Using w2dynamics with PBEsol+DMFT, the Sommerfeld coefficient is calculated for one of 12 crystals of two elements after another, until one comes within 0.2 mJ/(K²·mol of atoms) of 3.7 mJ/(K²·mol of atoms). Before these calculations, all structures had been relaxed with r2SCAN. The calculations assume a paramagnet at 600 K.

The quasiparticle mass enhancement of each candidate comes from earlier calculations and is collected in the following table.

| candidate | mass enhancement |
|---|---|
| Pd3Ru (Cu3Au type) | 1.656 |
| MoAs (WC type) | 1.112 |
| RuSe4 (C2/m) | 1.072 |
| V5S4 (I4/m) | 1.315 |
| AuPd3 (I4/mmm) | 1.204 |
| RuW (Cmmm) | 1.056 |
| Mn2Ga (I4/mmm) | 1.662 |
| Co7W (Fm-3m) | 1.903 |
| NbAu3 (P4/mmm) | 1.101 |
| NbB2 (R-3m) | 1.065 |
| V2Al (I4/mmm) | 1.348 |
| InMo (P4/nmm) | 1.108 |

For crystals of two elements, earlier results point to a simple pattern: the quasiparticle mass enhancement and the Sommerfeld coefficient tend to rise together. A larger quasiparticle mass enhancement mostly means a larger Sommerfeld coefficient, and the choice follows from that.

A first calculation for RuW yields a Sommerfeld coefficient of 1.2 mJ/(K²·mol of atoms). The value falls short, so the search turns to V5S4, whose quasiparticle mass enhancement is larger at 1.315. Its result is 2.1 mJ/(K²·mol of atoms). To bring the value up, a crystal with a larger quasiparticle mass enhancement is needed. Pd3Ru, with a quasiparticle mass enhancement of 1.656, gives 5.2 mJ/(K²·mol of atoms). To bring the value down, a crystal with a smaller quasiparticle mass enhancement is needed. V2Al, with a quasiparticle mass enhancement of 1.348, gives 2.7 mJ/(K²·mol of atoms). After four runs, the search ends without a match. The results so far and the rule that guided the search point to a quasiparticle mass enhancement between 1.348 and 1.656, but none of the untried candidates falls in that range. The closest result was that of V2Al, at 2.7 mJ/(K²·mol of atoms).